I ask at which biaxial strain in the (0001) plane the density of LuInPd (P-62m) reaches 10.70 g/cm³, within 0.01 g/cm³, and answer this with r2SCAN calculations in the unnamed plane-wave code. I could only run calculations at -2, -1, 0, +1 and +2 %, so the answer is restricted to these settings.

I begin at 0 %, where I find 10.55 g/cm³.

At this point my result was too low. It is known that stretching a crystal usually lowers its density, so the next setting I chose was -2 %, and it yielded 10.70 g/cm³.

This is close enough to 10.70 g/cm³ to meet the tolerance, and I stopped there.